**Barium vacancies in crystals that contain oxygen: finding a match for a target defect formation energy**

We're looking among 12 barium vacancies in crystals that contain oxygen for one with a defect formation energy of 7.98 eV, to within 0.10 eV. We work through them one by one, using SevenNet-l3i5 in SevenNet 0.13.0.

For each candidate, the maximum shift of a host atom is already known from earlier calculations, as shown in the table.

| candidate | crystal structure | defect | max. shift of a host atom (Å) |
|---|---|---|---|
| Ba2TaBiO6 | R-3 | Ba vacancy, cell of 39 atoms | 0.37 |
| Ba2HfNbO6 | P4/mmm | Ba vacancy, cell of 29 atoms | 0.11 |
| Ba2ScTaO6 | P4/mmm | Ba vacancy, cell of 29 atoms | 0.12 |
| BaO | rock salt | Ba vacancy, cell of 31 atoms | 0.20 |
| Ba2LaTaO6 | R-3 | Ba vacancy, cell of 29 atoms | 0.23 |
| BaSrHfTiO6 | F-43m | Ba vacancy, cell of 39 atoms | 0.08 |
| Ba2SrTi3O9 | P4mm | Ba vacancy (site 2 of 2), cell of 29 atoms | 0.17 |
| Ba2ZrTiO6 | Fm-3m | Ba vacancy, cell of 39 atoms | 0.08 |
| Ba2TiSnO6 | Amm2 | Ba vacancy, cell of 29 atoms | 0.11 |
| Ba3MgNb2O9 | P-3m1 | Ba vacancy (site 1 of 2), cell of 29 atoms | 0.09 |
| BaZrO3 | cubic perovskite | Ba vacancy, cell of 39 atoms | 0.13 |
| BaTiO3 | Amm2 | Ba vacancy, cell of 29 atoms | 0.11 |

In barium vacancies in crystals that contain oxygen, the trend from earlier results is that the defect formation energy is mostly lower where the maximum shift of a host atom is larger. We'll let that guide the choice. We start with the Ba vacancy in BaZrO3, and its defect formation energy comes out at 7.50 eV. This is too low. A crystal with a smaller maximum shift of a host atom is next. This is the Ba vacancy in Ba2HfNbO6, with a maximum shift of a host atom of 0.11 Å. It gives 2.64 eV. So the Ba vacancy in Ba2HfNbO6 took us further from the target, even though maximum shift of a host atom said otherwise. Maximum shift of a host atom is only a rough guide, and the search continues. Since the result is below the target, we pick the Ba vacancy in BaSrHfTiO6 with its smaller maximum shift of a host atom of 0.08 Å. That gives 8.00 eV. So this is the crystal we were looking for.